To find which of 14 crystals that contain antimony reaches a bulk modulus of 21.72 GPa (within 1.00 GPa), I calculated candidates one after the other using PET-OMAD-S in UPET 0.3.1. For each candidate, the mean nearest-neighbour distance is known from previous calculations:

```
candidate          mean nearest-neighbour distance (Å)
ZnSnSb2 (I-42d)                                 2.6722
AlGa2SbAs2 (Cm)                                 2.4836
Sc3SbTe5Se (Cm)                                 2.8202
GaIn4Sb3As2 (R3m)                               2.6755
KNa5Sb2 (P3m1)                                  3.1585
GaIn5Sb6 (P3m1)                                 2.7768
In3SbAsP (Cm)                                   2.6100
AgSbTe2 (R-3m)                                  2.9676
GaIn4Sb2P3 (Cm)                                 2.5386
AlGa3Sb4 (P-43m)                                2.6494
AlGaIn2Sb4 (I-4)                                2.6969
AlGa2SbAs2 (Imm2)                               2.4992
Sr3SbN (Pm-3m)                                  2.7779
Ga5BiSb4 (I-4m2)                                2.6572
```

To choose, I relied on what earlier results show for crystals that contain antimony: where the mean nearest-neighbour distance is larger, the bulk modulus is mostly lower.

I started with GaIn4Sb2P3, which gave 54.31 GPa.

The value was above the target. Going to a larger mean nearest-neighbour distance meant KNa5Sb2, at 3.1585 Å, which gave 17.75 GPa.

To bring the value up, I chose AgSbTe2, with a smaller mean nearest-neighbour distance of 2.9676 Å, and it gave 53.71 GPa.

Unfortunately, the search ended without finding it. What the results and the search rule point to is a mean nearest-neighbour distance between 2.9676 Å and 3.1585 Å, and there is no untested candidate left in that range. The closest value was that of KNa5Sb2, at 17.75 GPa.